## Target volume per atom of ScN (rock salt) and the biaxial strain in the (001) plane that yields it

The aim is to find the biaxial strain in the (001) plane that brings the volume per atom of ScN (rock salt) to 11.73 Å³, within 0.05 Å³. We answer this with TPSS in VASP. The available settings are limited to -3, -1.5, 0, +1.5 and +3 %.

At 0 %, the first calculation yields 11.49 Å³. So far the result is too low. From physics, stretching a crystal usually gives it more volume. This points to +3 %, and the run gives 12.02 Å³. A linear estimate from the last two runs places the target near +1.4 %. We run the closest available setting, +1.5 %, and obtain 11.75 Å³. The search therefore ends after three runs, since the result falls within the tolerance.